The target is a defect formation energy of 2.9 eV with a tolerance of 0.4 eV, among 10 germanium vacancies. Calculations use PET-OMat-S in UPET, one candidate at a time. Each candidate's outward shift of the neighbours is already available from earlier calculations, as shown here.

```
candidate  crystal structure                                                defect  mean outward shift of neighbours (Å)
Ge7C                    P3m1            Ge vacancy (site 7 of 7), cell of 31 atoms                                -0.332
Si4GeC3                   Pm            Ge vacancy (site 2 of 2), cell of 31 atoms                                -0.298
Si5GeSn2                Cmm2                          Ge vacancy, cell of 31 atoms                                -0.313
GeO2                P4_2/mnm                          Ge vacancy, cell of 47 atoms                                 0.076
Zr3Ge3N8                  R3                          Ge vacancy, cell of 27 atoms                                 0.497
GeSnO4                Pmn2_1                          Ge vacancy, cell of 23 atoms                                 0.152
CeMn2Ge2              I4/mmm                          Ge vacancy, cell of 24 atoms                                -0.101
HfFeGe                 P-62m  Ge vacancy (next to 3 Fe and 6 Hf), cell of 26 atoms                                -0.078
Fe3Ge             Cu3Au type                          Ge vacancy, cell of 31 atoms                                -0.040
SiGe13                   R3m          Ge vacancy (site 10 of 13), cell of 41 atoms                                -0.307
```

Among germanium vacancies, a larger outward shift of the neighbours has mostly gone with a higher defect formation energy in earlier results, and the search uses this.

1. The Ge vacancy in Si5GeSn2 is calculated first and gives 2.1 eV.
2. The result lies below the target. A crystal with a larger outward shift of the neighbours comes next, the Ge vacancy in Si4GeC3 (-0.298 Å), and gives 0.2 eV.
3. The result for the Ge vacancy in Si4GeC3 moved away from the target, against the rule of thumb, so the outward shift of the neighbours is not all that counts. The search continues. Since the value falls short of the target, we pick the Ge vacancy in CeMn2Ge2, with a larger outward shift of the neighbours of -0.101 Å. Its result is 2.9 eV.

This crystal is the one that was looked for, so the search ends after three runs.